The minimum direct gap of ZrHf2SnO8 (Cmmm) is calculated at several values of pressure with HSE06@PBE in GPAW, until it reaches 4.568 eV to within 0.010 eV. The geometries come from an earlier relaxation with PBE. The settings open to calculation are limited to 0, 1.5, 3 and 6 GPa.

At 0 GPa, the first calculation gives 4.519 eV. With the first result too low at an end of the range, only one side of the settings was left to try. Setting 1.5 GPa came next and yielded 4.570 eV. This meets the target within the tolerance, so the search is complete after two runs.